The question is which of 12 crystals of space group I-4m2 has a maximum zone-centre phonon frequency without LO shift of 411.0 cm⁻¹, within 20.0 cm⁻¹. The maximum zone-centre phonon frequency without LO shift is calculated for one candidate at a time with r2SCAN in the unnamed plane-wave code. For all candidates the mean atomic mass is known in advance:

```
candidate   mean atomic mass (u)
ZrGeO4                     37.98
TiAl2Ag                    52.43
SrNiWAs2                   96.00
Al3Ga2As5                  59.50
SrTiNiAs2                  68.80
Ta2Mo2CN                   96.64
TiNbAl2                    48.68
Al3Ga2P5                   37.53
In5Bi2P3                  108.50
Al3Ga2Sb5                  82.92
Mg2Zn3SeS4                 45.20
SiGeSn2O8                  38.84
```

Earlier results for crystals of space group I-4m2 show that those with a higher mean atomic mass mostly have a lower maximum zone-centre phonon frequency without LO shift. This guides the choice of the next candidate.

The first candidate is In5Bi2P3, and its maximum zone-centre phonon frequency without LO shift comes out as 293.9 cm⁻¹.

Since the value is too low, a lower mean atomic mass is needed. SrNiWAs2 has 96.00 u and gives 266.9 cm⁻¹.

Against the tendency, SrNiWAs2 moved the value away from the target. Mean atomic mass is clearly not all that counts. I continue. Since the value is too low, a lower mean atomic mass is needed. Al3Ga2Sb5 has 82.92 u and gives 340.0 cm⁻¹.

A straight line through the last two results puts the target at a mean atomic mass of about 70.22 u. Of those left, SrTiNiAs2 comes nearest (68.80 u). It gives 315.7 cm⁻¹.

SrTiNiAs2 does not follow the rule of thumb: its result moved away from the target. So mean atomic mass is not the whole story. The search goes on. Since the value is too low, a lower mean atomic mass is needed. Al3Ga2As5 has 59.50 u and gives 394.4 cm⁻¹.

This is the crystal that was looked for, so the search ends here.